Search of sheets that contain sulfur for a specified value of ionisation energy

This section describes a search among 11 sheets that contain sulfur for one whose ionisation energy equals 5.0 eV, within 0.1 eV. Each candidate is calculated individually with PBE in PySCF. The atomic positions and cell parameters were fixed at the result of a preceding relaxation with PBE+D3(BJ). The table below lists the previously calculated band gap for each of the candidates.

```
candidate          form  band gap (eV)
Au2WS4         3 layers          0.822
WSeS           4 layers          0.862
Mo2Se3S        2 layers          1.163
SnS2       single layer          1.560
HfS2           3 layers          1.232
Hf3SeS5    single layer          1.195
In2SeS         2 layers          1.216
PtS2       single layer          1.851
MoS2           2 layers          1.196
WMoS4          2 layers          1.201
WS2            3 layers          1.171
```

Previous calculations on sheets that contain sulfur show a tendency for the ionisation energy to be higher when the band gap is larger. This tendency informs the choice of the next candidate.

1. Starting with Hf3SeS5, the result obtained is 6.4 eV.
2. The target has been exceeded, which calls for a smaller band gap. The next candidate is Au2WS4, with 0.822 eV, and the result is 5.0 eV.

Au2WS4 meets the target with 5.0 eV, after two runs.